Which of these 11 crystals that contain rubidium reaches a mean nearest-neighbour distance of 1.86 Å? A miss of up to 0.04 Å is allowed. We compute the mean nearest-neighbour distance of one candidate after another, using PBE in CP2K 2026.2.

The mean atomic mass of each candidate is known in advance. Here it is.

```
candidate            mean atomic mass (u)
Rb2PdCl6 (Fm-3m)                     54.5
RbCd2AsS (I-4m2)                     83.5
RbLaHf2S6 (P4/mmm)                   77.4
RbAlSiO4 (P6_3)                      29.2
Rb2PtGe2 (P-3m1)                    102.3
Rb2Sn2H5Br (P4/mmm)                  49.3
Rb2BaSrBr6 (P2_1/c)                  87.5
CsRbSnCl6 (F-43m)                    61.1
Rb2Zr2O5 (P4/mmm)                    48.2
Rb3TaSe4 (I-42m)                     94.2
Rb2SrPbBr6 (P2_1/c)                  94.5
```

Earlier work on crystals that contain rubidium helps here. In those crystals, the mean nearest-neighbour distance mostly rises as the mean atomic mass rises. So we pick candidates accordingly.

First up is Rb3TaSe4, with a result of 2.80 Å. That is too high. So we pick a crystal with a lower mean atomic mass: RbAlSiO4, whose mean atomic mass is 29.2 u. It gives 1.86 Å. That is the crystal we wanted. It took two runs.